Task: find which of 10 crystals that contain scandium has a transverse speed of sound of 4.07 km/s, within 0.07 km/s. Transverse speed of sound is calculated one candidate at a time with PET-OMAD-S in UPET. The table gives the known mean atomic mass of every candidate.

\begin{tabular}{lrr}
\hline
candidate & structure & mean atomic mass (u) \\
\hline
YSc3Sb4 & R-3m & 88.85 \\
Sc3GaInN5 & R3m & 38.94 \\
ScOs2 & P6\_3/mmc & 141.81 \\
Sc2Al5Rh & I4/mmm & 40.97 \\
ScZrGa2Ge2 & Amm2 & 70.15 \\
Y2ScInN4 & R3m & 49.20 \\
YSc3As4 & R-3m & 65.43 \\
ScAl6Cu6 & Immm & 45.24 \\
ScIr & CsCl type & 118.59 \\
Sc5AlN6 & P31m & 27.98 \\
\hline
\end{tabular}

Earlier results for crystals that contain scandium show that those with a higher mean atomic mass mostly have a lower transverse speed of sound. This guides the choice of the next candidate. YSc3Sb4 is calculated first and gives 2.51 km/s. The result is below target. Next is Sc5AlN6, with a lower mean atomic mass of 27.98 u, giving 4.49 km/s. Linear estimate: mean atomic mass near 40.89 u. The nearest remaining candidate, Sc2Al5Rh at 40.97 u, gives 4.10 km/s. The target is met within the tolerance, and this crystal ends the search.